The target is a maximum zone-centre phonon frequency without LO shift of 707 cm⁻¹, with a tolerance of 20 cm⁻¹. We compute candidates from 11 crystals that contain cadmium one after the other, using MACE-MPA-0 in MACE 0.3.16.

For each candidate, the bulk modulus is known from earlier calculations. The table lists these values.

| candidate | bulk modulus (GPa) |
|---|---|
| Be4CdTeS4 (R3m) | 67.2 |
| Cd2SeS (R-3m) | 63.6 |
| Cd4Te2SeS (R3m) | 38.2 |
| Mg2ZnCdS4 (Pm) | 56.5 |
| La2Cd3Pt3 (Amm2) | 58.0 |
| Mg2Zn2CdSe5 (Imm2) | 47.9 |
| CdPb2Se2S (Immm) | 47.1 |
| MgZnCd2S4 (P222_1) | 55.7 |
| In2CdSnO6 (P-6m2) | 92.8 |
| HfCdCu2O4 (C2/m) | 101.2 |
| CdCu3SiSnO8 (R3m) | 119.4 |

Earlier results for crystals that contain cadmium show that those with a higher bulk modulus mostly have a higher maximum zone-centre phonon frequency without LO shift. This guides the choice of the next candidate.

The first candidate is La2Cd3Pt3, and its maximum zone-centre phonon frequency without LO shift comes out as 137 cm⁻¹. Since the result is too low, we go to a higher bulk modulus: CdCu3SiSnO8, at 119.4 GPa, gives 936 cm⁻¹. From a linear estimate through the last two points, the target lies at a bulk modulus of about 101.8 GPa. HfCdCu2O4, at 101.2 GPa, comes closest and returns 701 cm⁻¹. With its value inside the tolerance around the target of 707 cm⁻¹, this crystal completes the search after three runs.